The aim is to determine the biaxial strain in the (001) plane at which the density of GaInS3 (C2/m) reaches 4.24 g/cm³ to within 0.01 g/cm³. The question is addressed through calculations with r2SCAN in VASP. Runs were possible at -0.5, 0, +0.5 and +1 % only, and the discussion below is confined to these settings.

As a starting point, the calculation at 0 % gives 4.27 g/cm³. At +0.5 %, the calculation gives 4.24 g/cm³. This setting was selected because the preceding value was too high and because stretching a crystal usually lowers its density. This is sufficiently close to the target value of 4.24 g/cm³, and the search ends here.